### Finding the biaxial strain in the (0001) plane that gives Fe3RuSi4 (R3) a chosen density

For Fe3RuSi4 (R3), we search for the biaxial strain in the (0001) plane that brings the density to 6.884 g/cm³, accepting any result within 0.010 g/cm³. All runs use PBEsol in GPAW 26.7.0. Runs are available at -1, -0.5, 0, +0.5 and +1 % and at no other settings.

The search opens with a run at 0 %, which gives 6.935 g/cm³.

The value obtained so far is too high. Since stretching a crystal usually lowers its density, the next run uses +0.5 %, which gives 6.887 g/cm³.

This is within the tolerance, so the search is complete.